A search among crystals with the antifluorite structure for a chosen maximum zone-centre phonon frequency without LO shift

Using PBEsol in GPAW, we calculate the maximum zone-centre phonon frequency without LO shift of 12 crystals with the antifluorite structure one by one until a value of 123.66 cm⁻¹, within 10.00 cm⁻¹, is found. The following table gives the volume per atom for each candidate. All values come from earlier calculations.

```
candidate,volume per atom (Å³)
K2Te,43.8
Al2Pt,17.1
In2Pb,31.4
Na2Se,25.9
Al2Mo,18.2
Hg2Sn,27.3
Mg2Si,21.1
Co2P,11.1
Cd2Pb,27.9
V2Co,13.8
Li2Se,17.8
Rb2S,37.5
```

The search is guided by a trend seen in earlier results for crystals with the antifluorite structure, namely that those with a larger volume per atom mostly have a lower maximum zone-centre phonon frequency without LO shift.

The first candidate is V2Co. Its maximum zone-centre phonon frequency without LO shift is 249.55 cm⁻¹. Too high. Following the rule of thumb, we move to a larger volume per atom and calculate Na2Se (25.9 Å³), which gives 176.52 cm⁻¹. If the value changed linearly with the volume per atom, the target would lie at about 34.7 Å³. Of the candidates still open, Rb2S (37.5 Å³) is the closest, and it gives 146.61 cm⁻¹. The result lies above the target, and we therefore turn to a crystal with a larger volume per atom: K2Te, whose volume per atom is 43.8 Å³. It gives 111.91 cm⁻¹. The outcome of this search is negative. Judging from the values already obtained and from the rule that guided the choice of candidates, the crystal sought would have a volume per atom somewhere between 37.5 Å³ and 43.8 Å³. Among the candidates not yet tried, there is none in this range. The closest value we obtained was 111.91 cm⁻¹, for K2Te.